Using r2SCAN in the unnamed code, we look through 12 crystals of space group C2 one by one for a formation energy of -0.575 eV/atom, within 0.090 eV/atom.

Earlier calculations provide the mean nearest-neighbour distance for every candidate, shown here.

```
candidate      mean nearest-neighbour distance (Å)
AgAuPb3                                       2.93
Cd2Ge2As3P                                    2.44
NaLi3Nb4O12                                   1.94
YScN2                                         2.29
Al3Ga2InSb4P2                                 2.55
Si2GeCO8                                      1.53
Ti3MoSi2C6                                    1.94
ZnAg2SiSe2S2                                  2.30
Cd2Si2AsP3                                    2.34
Si4Ge3CO16                                    1.58
ZrTiSi2Ge2                                    2.64
In2Cu2Te3S                                    2.47
```

For crystals of space group C2, previous results suggest that the formation energy is usually higher when the mean nearest-neighbour distance is larger. This steers the search.

We start with ZrTiSi2Ge2, which gives -0.449 eV/atom. This is above the target, so we move to a crystal with a smaller mean nearest-neighbour distance, namely Al3Ga2InSb4P2 (2.55 Å), which gives -0.325 eV/atom. Contrary to the rule of thumb, Al3Ga2InSb4P2 takes us further from the target. The mean nearest-neighbour distance evidently does not decide everything, and we carry on. Since the value is too high, a crystal with a smaller mean nearest-neighbour distance comes next. That is Cd2Ge2As3P, at 2.44 Å, and it yields -0.157 eV/atom. The result for Cd2Ge2As3P has moved away from the target, against the rule of thumb, so the mean nearest-neighbour distance is clearly not all that counts. The search continues. Since the value is too high, a crystal with a smaller mean nearest-neighbour distance comes next. That is ZnAg2SiSe2S2, at 2.30 Å, and it yields -0.517 eV/atom. This is the crystal we were looking for, so the search ends here.